# The electron affinity of films with (001) faces: locating a target value

We have 8 films with (001) faces. We look for one with an electron affinity of 2.7 eV, within 0.1 eV. Each candidate is calculated separately with RPBE, using SIESTA. From earlier calculations, each candidate has a known band gap. The table gives them.

| candidate | crystal structure | film | band gap (eV) |
|---|---|---|---|
| Zr3Hf3S4O8(001) | – | 8 Å, S at the surface | 2.09 |
| SnO2(001) | – | 8 Å, Sn at the surface | 0.37 |
| Hf2Sn3O10(001) | – | 8 Å, Hf at the surface | 1.21 |
| Zr3Hf3Se4O8(001) | – | 8 Å, Se at the surface | 1.56 |
| ZrHfO4(001) | – | 8 Å, O at the surface | 3.35 |
| Si2Sn3O10(001) | – | 8 Å, Si at the surface | 0.32 |
| GeSn(001) | Pmma | 6.3 Å, H-capped | 0.55 |
| ZnP2O6(001) | C2/c | 9.5 Å | 2.63 |

Earlier results for films with (001) faces show that those with a larger band gap mostly have a smaller electron affinity. We use this to choose the next candidate.

The first candidate is Zr3Hf3S4O8(001). Its electron affinity comes out as 4.7 eV.

The value is above the target. The next candidate should have a larger band gap. We take ZrHfO4(001), whose band gap is 3.35 eV. The result is 2.7 eV.

So this is the crystal we wanted. The search took two runs.